Selecting from crystals that contain magnesium by mean nearest-neighbour distance

We look for a crystal with a mean nearest-neighbour distance of 2.8751 Å within 0.0400 Å among 12 crystals that contain magnesium. Each candidate gets its own WC calculation in Quantum ESPRESSO 7.5.

We start from the known mean atomic mass of all candidates:

```
candidate	structure	mean atomic mass (u)
CaMg2Sb2	P-3m1	66.44
MgScAg2	Heusler	71.25
MgPbSeS	P3m1	85.63
MgZnO2	P-4m2	30.42
MgAl	Fd-3m	25.64
LaMg	CsCl type	81.61
MgZnTe2	P3m1	86.22
MgZnSe2	P-4m2	61.91
Mg2GeO4	spinel	26.46
MgZnO2	P4/mmm	30.42
MgCd3Cu2O6	P31m	48.72
MgHf	WC type	101.40
```

Earlier results for crystals that contain magnesium show that those with a higher mean atomic mass mostly have a larger mean nearest-neighbour distance. We use this to guide the choice. First we compute MgZnO2 (P-4m2) and find a mean nearest-neighbour distance of 1.9710 Å. The result falls short of the target. Next comes LaMg, whose mean atomic mass is higher at 81.61 u, and it yields 3.3885 Å. A straight line through the last two results places the target at a mean atomic mass of about 63.07 u. Among the remaining candidates, MgZnSe2 comes nearest, with 61.91 u, and gives 2.4815 Å. Fitting a straight line to the last two results places the target at a mean atomic mass of about 70.46 u. MgScAg2, at 71.25 u, is the closest of those left, and its result is 2.8856 Å. That matches the target 2.8751 Å within the tolerance, and the search stops at this crystal after four runs.